At which biaxial strain in the (0001) plane does the mean nearest-neighbour distance of Ti3NiS6 (R-3) reach 2.4186 Å, within 0.0010 Å? We answer this with BEEF-vdW calculations in VASP 6.6.1. Runs can be performed at -0.8, 0, +0.8 and +1.6 %, but not at any intermediate setting.

At 0 %, the first result is 2.4105 Å. The result so far is too low. Since stretching a crystal usually moves its atoms apart, we move to +1.6 %, which gives 2.4253 Å. A linear estimate from the last two results points to about +0.88 %, so we run at +0.8 % and obtain 2.4180 Å. This lies within the tolerance, which completes the search.